Calculations with PBEsol in FLEUR were used to determine at which thickness of a film with (10-10) faces the band gap of MgS (wurtzite) comes to 3.272 eV, within 0.020 eV. Each structure entered these calculations after a prior relaxation with r2SCAN. Runs are available at 3.5, 7, 10.5 and 13.9 Å and at no other settings, which means the setting in question can only be one of these.

The first run, at 10.5 Å, gives 3.173 eV. As the result is too low and the direction of change is not yet known, the next run is placed at 3.5 Å, which yields 3.615 eV. Because the target lies between the values found at 3.5 Å and 10.5 Å, the next setting is 7 Å, where the result is 3.275 eV. That is close enough to 3.272 eV to fall within the tolerance, and no further runs were needed.